My question here is which of 12 crystals that contain vanadium reaches a Sommerfeld coefficient of 3.551 mJ/(K²·mol of atoms), with a tolerance of 0.100 mJ/(K²·mol of atoms). I answered it by calculating candidates one after another with PBEsol+DMFT in w2dynamics. The geometries come from an earlier relaxation with r2SCAN. DMFT describes the paramagnet at 600 K. The table below gives the maximum instantaneous d-shell moment for each candidate, as obtained in earlier calculations.

| candidate | max. instantaneous moment of a d shell (μB) |
|---|---|
| VMo2N3 (R32) | 1.7 |
| V6SiSn (Pm-3) | 1.9 |
| VW2Si6 (Fmmm) | 1.8 |
| V6CoRh (Pm-3) | 1.9 |
| TaNbVN3 (P-6) | 1.7 |
| Zr2VC3 (P-3m1) | 1.7 |
| HfVNi4 (Pmmn) | 1.9 |
| VMnGaNi (F-43m) | 2.0 |
| VGa (Cmcm) | 2.0 |
| Ta2VN3 (Amm2) | 1.7 |
| V3Rh5 (Amm2) | 2.0 |
| ZrVW2N2 (Amm2) | 1.8 |

My choice is guided by earlier results for crystals that contain vanadium, in which those with a larger maximum instantaneous d-shell moment mostly also show a larger Sommerfeld coefficient.

The search starts with Ta2VN3. Its Sommerfeld coefficient is 0.156 mJ/(K²·mol of atoms). Since the value falls short of the target, the next candidate should have a larger maximum instantaneous d-shell moment. I chose VMnGaNi (2.0 μB) and obtained 3.599 mJ/(K²·mol of atoms). With this, I have found the crystal sought. The search took two runs.